At what biaxial strain in the (001) plane does SiGeN2O (Cm) reach a mean nearest-neighbour distance of 1.6942 Å, within 0.0010 Å? I worked it out with LDA calculations in Quantum ESPRESSO 7.5. Keep in mind that I can only compute at -1.5, 0, +1.5 and +3 %.

At 0 % the first calculation gives 1.6997 Å.

At this point the value is too high. Since stretching a crystal usually moves its atoms apart, I moved to −1.5 %, which gave 1.6945 Å. This is close enough to 1.6942 Å, so no further runs were needed.